This workflow searches 10 crystals with the cubic perovskite structure that contain oxygen for a density of 7.67 g/cm³, accepting results within 0.10 g/cm³. Each candidate is calculated in turn with LAK in VASP. The table below gives the known mean atomic mass of every candidate.

```
candidate  mean atomic mass (u)
BaTiO3                       47
CaZrO3                       36
AlGaO3                       29
SrTiO3                       37
TiGeO3                       34
PbZrO3                       69
NdRuO3                       59
ZrGeO3                       42
LaFeO3                       49
CaHfO3                       53
```

The choice of candidate is guided by earlier results for crystals with the cubic perovskite structure that contain oxygen: in these, the mean atomic mass and density mostly rise together, so a higher mean atomic mass points to a higher density.

For the first candidate, ZrGeO3, the result is 4.92 g/cm³.

As the value falls short of the target, a crystal with a higher mean atomic mass is chosen next. This is PbZrO3, at 69 u, and the result is 7.80 g/cm³.

Too high. The next choice is CaHfO3, whose mean atomic mass of 53 u is lower, and it yields 6.47 g/cm³.

Since the value is too low, NdRuO3 is tried next because of its higher mean atomic mass of 59 u. Its result is 7.63 g/cm³.

This crystal meets the target of 7.67 g/cm³, which concludes the search after four runs.